We search 13 crystals of space group P31m that contain phosphorus for a lattice parameter c of 6.59 Å, allowing a tolerance of 0.06 Å. Each candidate is treated individually with UPET at the PET-MAD-S 1.6 level. The mean atomic mass of each candidate, already known, is listed below.

| candidate | mean atomic mass (u) |
|---|---|
| Al2Ga3InP3N3 | 42.7 |
| GaB5P6 | 25.8 |
| Al6As5P | 47.3 |
| AlB2Sb3P6 | 50.0 |
| GaIn2B3P3N3 | 38.9 |
| Al6Sb2As3P | 55.1 |
| Al3GaIn2P6 | 47.2 |
| Al3Tl3SbAs2P3 | 88.2 |
| Ga2InB3P3N3 | 35.1 |
| Al5GaP6 | 32.5 |
| Al6Sb3As2P | 59.0 |
| B6As2PN3 | 24.0 |
| Al6SbAs3P2 | 47.5 |

As earlier results for crystals of space group P31m that contain phosphorus show, candidates whose mean atomic mass is higher usually have a lattice parameter c that is larger as well. The search is steered by this trend.

1. We begin with AlB2Sb3P6, for which the lattice parameter c comes out as 7.32 Å.
2. The result being too high, the search proceeds to Al5GaP6, whose mean atomic mass of 32.5 u is lower. It returns 6.35 Å.
3. The linear estimate based on the preceding two results gives a mean atomic mass of roughly 36.8 u. We therefore calculate Ga2InB3P3N3 (35.1 u), the closest remaining candidate, and obtain 5.43 Å.
4. For Ga2InB3P3N3, the value departed from the target against expectation, so the mean atomic mass alone does not determine the outcome. The search proceeds nonetheless. With the result too low, Al6As5P is selected for its higher mean atomic mass (47.3 u). Its calculated value is 6.56 Å.

This identifies the crystal sought, and no further candidates need to be examined.